Using UPET 0.3.1 with PET-OMat-S, we search for the biaxial strain in the (001) plane at which the density of CoNiSiGe (Pm) equals 7.009 g/cm³ within 0.010 g/cm³. The set of available settings is limited to -1, 0, +1 and +2 %.

The first calculation is made at 0 % and gives 7.136 g/cm³.

The value so far is too high. Since stretching a crystal usually lowers its density, the next setting should be +2 %, which gives 7.012 g/cm³. This is within the tolerance, so the search stops here.